Question: at which biaxial strain in the (0001) plane does the minimum direct gap of ZnSiN2 (R3m) reach 0.782 eV, within 0.020 eV? Calculations with PBEsol in Quantum ESPRESSO answer it. Runs are possible only at -2.4, -1.2, 0, +1.2 and +2.4 %.

We start at 0 % and get 0.730 eV.

That is too low. One run does not show which way to go, so a second run follows at −1.2 %. It gives 0.822 eV.

−1.2 % and 0 % sit next to each other in the list of settings. Their results enclose 0.782 eV, but each misses it by more than the tolerance. The search stops here with −1.2 % as the closest, at 0.822 eV. A straight line between the two points crosses the target near −0.7 %.